### Screening crystals of three elements for a target volume per atom

Which of 10 crystals of three elements has a volume per atom of 27.18 Å³, within 0.60 Å³? The volume per atom is calculated with PBE in the unnamed code, one candidate at a time. The following table gives the known mean atomic mass for each candidate.

```
candidate                   mean atomic mass (u)
ZrSnTe3 (cubic perovskite)                118.55
Zr2PdS3 (P4/mmm)                           64.17
Mg5NiTe6 (P-4m2)                           78.82
Zr2NbTe4 (C2/m)                           112.25
Be3TeSe2 (Imm2)                            52.10
KNbMo3 (P4mm)                              83.97
Hf3TiN4 (P-6m2)                            79.92
TiSn2Te3 (P-6m2)                          111.35
Sn3Se2S (P-3m1)                            91.02
Ga3InP4 (Pm-3m)                            55.99
```

In crystals of three elements, as earlier results show, the volume per atom is mostly larger where the mean atomic mass is higher. This points to which candidate to take. The first candidate is ZrSnTe3, with a volume per atom of 35.16 Å³. To bring the value down, we pick a crystal whose mean atomic mass is lower: Sn3Se2S, at 91.02 u. The result is 26.78 Å³. No further crystals need to be checked, since this one is within the tolerance of the target.